Finding the strain along [001] under uniaxial stress at which the uniaxial stress of SnO2 (rutile) is -4.473 GPa, within 0.800 GPa, took several MACE-MPA-0 calculations in MACE 0.3.16, which I describe below. The settings open to us are -3, -1.5, +1.5 and +3 %, and no other values can be run.

To begin with I tried -3 %, which gave -8.412 GPa. The value so far was too low, and since more stretching needs more tensile stress, the next setting had to lie on the side that corrects this. I chose +1.5 %, which gave 3.777 GPa. A linear estimate from the last two runs gives roughly -1.5 %, and since -1.5 % is the nearest available setting, I ran that and obtained -4.054 GPa. Since this lies within the tolerance, the search was complete after three runs.